At what pressure does the lattice parameter c of MgTe (P4_2/mnm) come to 4.6258 Å, within 0.0007 Å? This is settled by calculations with SCAN+rVV10 in VASP 6.6.1. Calculations are available only at 0, 0.5, 1 and 1.5 GPa.

The search starts at 1.5 GPa, which gives 4.6227 Å. It is known that pressure usually shortens the lattice parameters. As the current value is too low, the next run uses 1 GPa and gives 4.6257 Å. This is close enough to the target, and two runs suffice.